This entry records a search for the strain along [100] under uniaxial stress that brings the band gap of HfMoO5 (Pm) to 0.365 eV, with a tolerance of 0.030 eV. Each run uses PBE in VASP 6.6.1. Calculations are available only at -3, -1.5, 0, +1.5 and +3 %.

The first run, at -1.5 %, gives 0.456 eV.
This is too high, and a single run does not show which way to move, so a second run is made at +1.5 %. It gives 0.744 eV.
A straight line through the last two runs reaches the target at about -2.4 %. The nearest available setting is -3 %, which gives 0.299 eV.
The target of 0.365 eV falls between the results of two adjacent settings, -3 % and -1.5 %, and no available setting lies between these. Neither result is within the tolerance. The best available is -3 %, giving 0.299 eV, and a straight-line estimate places the target near -2.4 %.